Calculations with PET-OMAD-S in UPET are used to find out at which biaxial strain in the (001) plane the density of Zn3Ag3Ge2 (Pmm2) equals 8.47 g/cm³, to within 0.01 g/cm³. Runs are available only at the following settings: 0, +0.8, +1.6 and +2.4 %.

The first run, at 0 %, gives 8.58 g/cm³.

Because stretching a crystal usually lowers its density, and the value so far is too high, the workflow moves to +1.6 %. This run gives 8.47 g/cm³.

With this result inside the tolerance, the workflow stops, having used two runs in total.